## WO3 (ReO3 type): finding the biaxial strain in the (001) plane that gives a chosen mean nearest-neighbour distance

This section determines the biaxial strain in the (001) plane at which WO3 (ReO3 type) attains a mean nearest-neighbour distance of 1.912 Å, with a tolerance of 0.001 Å. All runs use AM05 in VASP. Only the settings -1, -0.5, 0, +0.5 and +1 % can be computed.

A first calculation at 0 % gives 1.904 Å.

At this stage the value is too low. Because stretching a crystal usually moves its atoms apart, the search moves to +1 %. The result is 1.912 Å. The tolerance is satisfied. The search therefore ends.